Tuning the basal-plane phonon-limited resistivity at 300 K of Mo (bcc) through the biaxial strain in the (001) plane

Using the unnamed code with r2SCAN, we search for the biaxial strain in the (001) plane at which the basal-plane phonon-limited resistivity at 300 K of Mo (bcc) equals 5.22 μΩ cm to within 0.05 μΩ cm. Only the following settings can be computed: -1.6, -0.8, +0.8 and +1.6 %.

Our starting point is +0.8 %. There the result is 5.68 μΩ cm. The result exceeds the target, and we do not yet know which way to go. So we try −1.6 %, where the value is 5.06 μΩ cm. By a linear estimate through the last two runs, the target lies near −0.98 %. The run at −0.8 %, the nearest available setting, gives 5.21 μΩ cm. With this, the target of 5.22 μΩ cm is met within the tolerance, and we stop.